Finding the share of B replaced by Al that gives BN (zinc blende) the wanted longitudinal speed of sound

At which share of B replaced by Al does the longitudinal speed of sound of BN (zinc blende) reach 11.4 km/s, within 0.2 km/s? I answer this question with PET-OMAD-S calculations in UPET. For this question, I am limited to 0, 25, 50, 75 and 100 %.

I start with a run at 50 % and obtain 11.9 km/s. The value is too high. With only one run I cannot tell in which direction to move, so I try 75 % next and obtain 11.4 km/s. With this I have reached 11.4 km/s within the tolerance, after two runs in all.